Exercise: screening crystals that contain barium for a target effective electron mass

The task is to find, among 10 crystals that contain barium, a crystal with an effective electron mass of 0.351 mₑ, within 0.010 mₑ. The effective electron mass is computed for one candidate after another, using revPBE in SIESTA.

Earlier calculations provide one number per candidate, the band gap. The table shows them.

| candidate | band gap (eV) |
|---|---|
| Ba2TiSnO6 (P4/mmm) | 1.738 |
| BaTi3Pb2O9 (P3m1) | 2.699 |
| BaCa2Ti3O9 (Cmmm) | 1.752 |
| Ba2SrTi3O9 (P4mm) | 1.770 |
| Ba2ZrTiO6 (P4/mmm) | 2.146 |
| BaCaTi2O6 (Cmcm) | 1.793 |
| Ba2TiPbO6 (Fm-3m) | 0.800 |
| BaSrZrTiO6 (Pmmm) | 2.192 |
| BaAg2SnS4 (I222) | 0.625 |
| Ba2HfTiO6 (P4/mmm) | 2.231 |

Earlier results give us a guide for crystals that contain barium. The band gap and the effective electron mass mostly rise together in them. So a larger band gap points to a larger effective electron mass.

A first calculation for Ba2SrTi3O9 yields an effective electron mass of 0.652 mₑ. Too high. Next comes Ba2TiSnO6, with a smaller band gap of 1.738 eV. It yields 0.371 mₑ. We are above the target. We therefore move to a smaller band gap. The candidate Ba2TiPbO6 has 0.800 eV and gives 0.345 mₑ. The result agrees with the target 0.351 mₑ within the tolerance. The search ends with this crystal after three runs.